Calculations with AM05 in SIESTA 5.4.2 are used to find, among 11 crystals that contain oxygen, one whose maximum zone-centre phonon frequency without LO shift equals 289.91 cm⁻¹ within 20.00 cm⁻¹. One candidate is calculated at a time.

The mean nearest-neighbour distance of each candidate is known from earlier calculations and is listed below.

| candidate | structure | mean nearest-neighbour distance (Å) |
|---|---|---|
| K2TaSbO6 | Fm-3m | 2.155 |
| SnSiO4 | F-43m | 1.677 |
| BaSr2Nb3O9 | P-3m1 | 2.182 |
| Mg2TaAlO6 | Fm-3m | 2.027 |
| ZnCdCu2O4 | P4/mmm | 2.183 |
| ZnCdSn2O4 | P4/mmm | 2.389 |
| SrCaSn2O6 | P4/mmm | 2.200 |
| KCaZrNbO6 | F-43m | 2.164 |
| MgCuO2 | P-6m2 | 2.016 |
| Na2MoO4 | spinel | 1.965 |
| BaYO3 | Imma | 2.315 |

The search draws on a tendency seen in earlier results for crystals that contain oxygen, where those with a larger mean nearest-neighbour distance mostly have a lower maximum zone-centre phonon frequency without LO shift. Calculated first, SrCaSn2O6 has a maximum zone-centre phonon frequency without LO shift of 813.72 cm⁻¹. To bring the result down, a crystal with a larger mean nearest-neighbour distance is chosen, namely ZnCdSn2O4 at 2.389 Å, and it yields 283.81 cm⁻¹. The result is close enough to 289.91 cm⁻¹, so this is the crystal that was looked for. The search took two runs.